At what biaxial strain in the (001) plane does the volume per atom of MgAl2O4 (spinel) come to 9.20 Å³, within 0.02 Å³? Calculations with rigid-ion Morse in LAMMPS 22 Jul 2025 provide the answer. Only a fixed set of settings could be run, namely -4.5, -3, -1.5 and 0 %.

A first run at 0 % resulted in 9.39 Å³. It is known that stretching a crystal usually gives it more volume. Because the current value was too high, this pointed to -3 % as the next setting, and the run there gave 9.19 Å³. Since this value lies within the tolerance, no further runs were needed, and the search took two runs in total.